Goal: find the strain along [001] under uniaxial stress at which the mean nearest-neighbour distance of Al4As3P (P-43m) reaches 2.4347 Å, within 0.0006 Å. Calculations with PET-OMat-S in UPET 0.3.1 answer this. We can run at -2, -1, 0, +1 and +2 %, nothing in between.

At +2 % the result is 2.4409 Å. Current result too high, and stretching a crystal usually moves its atoms apart, so the search moves to +1 %. Result: 2.4376 Å. A straight line through the last two runs reaches the target at about +0.1 %. The nearest available setting is 0 %, which gives 2.4345 Å. This is within the tolerance, so the search ends.